The question is which biaxial strain in the (010) plane brings the density of ZnSiN2 (Pna2_1) to 4.86 g/cm³, within 0.01 g/cm³. Each run uses PBEsol in VASP 6.6.1. The search is limited to runs at 0, +0.8, +1.6 and +2.4 %.

At 0 %, the result is 4.91 g/cm³.

The value so far is too high. Since stretching a crystal usually lowers its density, the next run uses +1.6 %, which gives 4.80 g/cm³.

A linear estimate from the last two runs puts the target near +0.73 %. The closest setting, +0.8 %, yields 4.86 g/cm³.

That meets the target of 4.86 g/cm³ within tolerance. The search stops here, after three runs.